**Matching a wanted mean nearest-neighbour distance within a set of crystals that contain calcium**

The question was which of 15 crystals that contain calcium had a mean nearest-neighbour distance of 2.6541 Å, within 0.0300 Å. The mean nearest-neighbour distance was calculated with PBE+D3(BJ) in Quantum ESPRESSO, one candidate at a time. For every candidate, the mean atomic mass had been known beforehand. The values are given below.

```
candidate                   mean atomic mass (u)
Ca2NCl (P-3m1)                             32.40
Ca3SbAs (Pm-3m)                            63.38
Ca2CuBr2O2 (I4/mmm)                        47.93
Ba2CaSnH8 (P4mm)                           36.79
CaCu5 (P6/mmm)                             59.63
CaSe2 (I4/mmm)                             66.01
Ca2P (R-3m)                                37.04
Ca2N (R-3m)                                31.39
CaS (rock salt)                            36.07
CaZnF4 (Cmmm)                              30.24
CaCdF4 (P4/nmm)                            38.08
RbCaBr3 (cubic perovskite)                 73.05
Ca2O (R-3m)                                32.05
Ca2H2BrCl (P4mm)                           32.92
CaCuO2 (P4/mmm)                            33.91
```

Earlier results for crystals that contain calcium had shown that those with a higher mean atomic mass mostly had a larger mean nearest-neighbour distance, and this guided the choice. A first calculation, for CaCdF4, gave a mean nearest-neighbour distance of 2.2244 Å. This was too low, so a crystal with a higher mean atomic mass was taken next: CaCu5, whose mean atomic mass was 59.63 u. It gave 2.5374 Å. A straight line through the last two results put the target at a mean atomic mass of about 67.66 u. Of the candidates left, CaSe2 came nearest, at 66.01 u, and it gave 2.6469 Å. This result met the target of 2.6541 Å within the tolerance, so the crystal sought had been identified after three runs.